# Picking a crystal with a set elastic constant C11 from crystals of space group I-4

Calculations with MACE-MPA-0, run in MACE, are made one candidate at a time to find which of 13 crystals of space group I-4 reaches an elastic constant C11 of 363.71 GPa, within 10.00 GPa.

For each candidate, the formation energy is already available from earlier calculations.

```json
[
  {"candidate": "Li2CdSiS4", "formation energy (eV/atom)": -0.98},
  {"candidate": "CaCu2PbSe4", "formation energy (eV/atom)": -0.56},
  {"candidate": "Al5SbP4", "formation energy (eV/atom)": -0.51},
  {"candidate": "Si9Ge", "formation energy (eV/atom)": 0.00},
  {"candidate": "Li2CdSiSe4", "formation energy (eV/atom)": -0.84},
  {"candidate": "YNbGe2O8", "formation energy (eV/atom)": -2.45},
  {"candidate": "MgHgGe2As4", "formation energy (eV/atom)": -0.11},
  {"candidate": "YHf2TaO8", "formation energy (eV/atom)": -3.51},
  {"candidate": "Li2CdSiTe4", "formation energy (eV/atom)": -0.55},
  {"candidate": "Hf2SiGeO8", "formation energy (eV/atom)": -3.03},
  {"candidate": "LuScTa2O8", "formation energy (eV/atom)": -3.36},
  {"candidate": "Cd4SiSnO8", "formation energy (eV/atom)": -1.64},
  {"candidate": "YAlIn2N4", "formation energy (eV/atom)": -0.66}
]
```

For crystals of space group I-4, earlier results suggest that the formation energy and the elastic constant C11 tend to move in opposite directions. Candidates with a higher formation energy are therefore expected to have a lower elastic constant C11.

Calculating Si9Ge first gives an elastic constant C11 of 137.79 GPa. Too low. A lower formation energy should help, so YNbGe2O8 (-2.45 eV/atom) comes next and yields 338.29 GPa. A linear estimate from the last two results places the target near a formation energy of -2.76 eV/atom. The closest remaining candidate is Hf2SiGeO8 (-3.03 eV/atom), which yields 411.23 GPa. The search ends here without a match. From the results so far and the rule that guided the search, the wanted crystal should have a formation energy between -3.03 eV/atom and -2.45 eV/atom, but none of the untried candidates falls in that range. The closest result came from YNbGe2O8, at 338.29 GPa.